# Picking one of the crystals of space group Pmm2 that contain oxygen by its shear modulus

The goal is a shear modulus of 56.97 GPa, within 1.00 GPa. The candidates are 9 crystals of space group Pmm2 that contain oxygen. We compute them one by one using SevenNet-l3i5 in SevenNet.

Earlier calculations already give the formation energy for each candidate. The table shows them.

```
candidate	formation energy (eV/atom)
Zr3NbO8	-3.025
SrCaZr2O6	-3.165
SrHfTiPbO6	-2.843
BaHf2SnO6	-2.942
BaSrZr2O6	-3.213
SrMgHfTiO6	-3.031
BaCaZr2O6	-3.178
BaSrZrTiO6	-3.161
KLaZr2O6	-3.145
```

Earlier results give us a hint for crystals of space group Pmm2 that contain oxygen. Those with a higher formation energy mostly have a lower shear modulus. We let this guide the choice. First up is SrMgHfTiO6, which gives 45.01 GPa. Too low. We move to BaSrZr2O6, whose formation energy is lower at -3.213 eV/atom. That gives 73.61 GPa. Use the last two results for a linear estimate. It gives a formation energy near -3.107 eV/atom. The best match left is KLaZr2O6, at -3.145 eV/atom, which gives 58.89 GPa. Start with the rule that guided the search. Combined with our results, it says the formation energy should lie between -3.145 eV/atom and -3.031 eV/atom. Then compare that with the candidates still untried. There is no overlap. The nearest we came was 58.89 GPa, for KLaZr2O6. So we stop here without finding the crystal we wanted.